Which crystal, of 9 crystals of space group I4/mmm that contain arsenic, reaches a density of states near the Fermi level of 0.49 states/eV per atom, within 0.01 states/eV per atom? Candidates are calculated singly with r2SCAN in GPAW. Before these calculations, each structure was relaxed with PBE.

Candidates with their known mean atomic mass:

```
candidate  mean atomic mass (u)
BaFe2As2                     80
LaPd2As2                    100
BaMo2As2                     96
CaPd2As2                     81
LaRu2As2                     98
BaRu2As2                     98
BaCr2As2                     78
BaPd2As2                    100
BaCu2As2                     83
```

The choice is guided by earlier results for crystals of space group I4/mmm that contain arsenic: where the mean atomic mass is higher, the density of states near the Fermi level is mostly lower.

The first candidate is BaCu2As2, with a density of states near the Fermi level of 0.44 states/eV per atom. Since the value is too low, BaCr2As2 is tried next for its lower mean atomic mass of 78 u. It gives 0.63 states/eV per atom. The last two results, joined by a straight line, reach the target at a mean atomic mass of about 82 u. Of those left, CaPd2As2 (81 u) is closest. It gives 0.37 states/eV per atom. By a straight line through the two latest results, the target lies near a mean atomic mass of 80 u. BaFe2As2, at 80 u, is nearest and gives 0.48 states/eV per atom. This is the crystal that was looked for, so the search ends.